Which of 10 crystals of space group P3m1 that contain nitrogen has a formation energy of -0.630 eV/atom, within 0.040 eV/atom? The formation energy is determined for one candidate at a time with CP2K using PBEsol.

The table below lists the volume per atom of each candidate, taken from earlier calculations.

| candidate | volume per atom (Å³) |
|---|---|
| ScGa2N3 | 12.458 |
| VPbSbN | 20.330 |
| Ti2MoCN2 | 9.723 |
| TaNbCN | 11.155 |
| Hf2MoCN2 | 11.142 |
| ZrNb2Mo3N6 | 10.536 |
| Zr2MoCN2 | 11.498 |
| TaWN2 | 12.165 |
| CdGeSbN | 22.343 |
| HfPbSbN | 23.304 |

Earlier results for crystals of space group P3m1 that contain nitrogen show that those with a larger volume per atom mostly have a higher formation energy, and this trend guided the choice of candidates.

1. Calculated first, VPbSbN has a formation energy of -0.257 eV/atom.
2. As the result exceeds the target, the search turns to a crystal with a smaller volume per atom, namely TaWN2 (12.165 Å³), and obtains -0.621 eV/atom.

As this result meets the target within the tolerance, this crystal is the one being looked for, and the search was complete after two runs.